Which of 8 crystals that contain hafnium reaches a minimum direct gap of 4.363 eV, within 0.090 eV? Candidates are calculated one after another with PW91 in Quantum ESPRESSO.

For each candidate, the volume per atom is available from earlier calculations. The values are as follows.

| candidate | volume per atom (Å³) |
|---|---|
| CaHfO3 (cubic perovskite) | 13.77 |
| ZrHfO4 (P-4m2) | 11.38 |
| HfO2 (P2_1/c) | 11.69 |
| HfO2 (P4_2/mnm) | 12.81 |
| Hf3N4 (I-43d) | 15.56 |
| HfO2 (P4_2/nmc) | 11.26 |
| HfO2 (rutile) | 12.70 |
| HfC (zinc blende) | 16.19 |

Among crystals that contain hafnium, a larger volume per atom has mostly gone with a smaller minimum direct gap in earlier results. The search uses this to choose candidates.

1. First run: CaHfO3, giving 4.047 eV.
2. The result is below target. Next is HfO2 (rutile), with a smaller volume per atom of 12.70 Å³, giving 3.945 eV.
3. HfO2 (rutile) shifted the value the wrong way. Volume per atom does not account for everything here. HfO2 (P2_1/c) follows, chosen for its smaller volume per atom of 11.69 Å³. Result: 4.163 eV.
4. The value is too low. ZrHfO4, whose volume per atom is smaller at 11.38 Å³, gives 4.347 eV.

This is close enough to 4.363 eV. The crystal sought has been found after four runs.